Here I determine, with PBEsol calculations in the unnamed plane-wave code, the biaxial strain in the (0001) plane at which SiGe4SnN8 (R3m) has a band gap of 1.538 eV within 0.004 eV. I could only run the calculations at -1, -0.5, 0, +0.5 and +1 %.

The run at 0 % comes first and gives 1.506 eV.

Too low so far. Since a single run does not fix the direction, I run at +0.5 % as well and get 1.482 eV.

A linear estimate gives about -0.67 %. The nearest setting to that is -0.5 %, where the result is 1.527 eV.

That moved in the right direction but fell short, so the next run is at -1 %, further on, with 1.545 eV.

The search ends without a match. The target, 1.538 eV, falls between the results for the neighbouring settings -1 % and -0.5 %, and neither result is within the tolerance. My best run is -1 %, with 1.545 eV. A linear estimate between the two gives about -0.81 %.

The table below lists all runs described above, in the order I made them.

| strain (%) | band gap (eV) |
|---|---|
| 0 | 1.506 |
| 0.5 | 1.482 |
| -0.5 | 1.527 |
| -1 | 1.545 |